### Young's modulus across crystals of two elements: finding a crystal with a set value

Suppose a Young's modulus of 106.3 GPa is required, within 7.0 GPa. Which of 14 crystals of two elements provides it? We calculate candidates one at a time, using UPET with PET-OMat-S. The mean nearest-neighbour distance of each candidate is known from earlier calculations and is listed in the table below.

| candidate | structure | mean nearest-neighbour distance (Å) |
|---|---|---|
| TaCo3 | Cu3Au type | 2.57 |
| ZrSi | rock salt | 2.70 |
| ZnPt | P4/mmm | 2.69 |
| Fe2Pd | Fmmm | 2.61 |
| GdZn | CsCl type | 3.13 |
| Zr10Pb7 | P-31m | 2.96 |
| Si5C | I-4m2 | 2.18 |
| Mn3Ge | Pm-3n | 2.34 |
| MgTe | R3m | 2.82 |
| Cu7Au | Fm-3m | 2.62 |
| Hf2Ta3 | C2/m | 2.88 |
| LaGa3 | Cu3Au type | 3.17 |
| CuIr2 | P4/mmm | 2.47 |
| HfPd | CsCl type | 2.88 |

Among crystals of two elements, earlier results show that the Young's modulus is mostly lower where the mean nearest-neighbour distance is larger. This rule guides the search.

1. The first candidate is Hf2Ta3, whose Young's modulus comes out as 87.8 GPa.
2. To bring the value up, the next candidate has a smaller mean nearest-neighbour distance: ZrSi (2.70 Å). It returns 110.6 GPa.

That result matches the target of 106.3 GPa, and the search stops after two runs.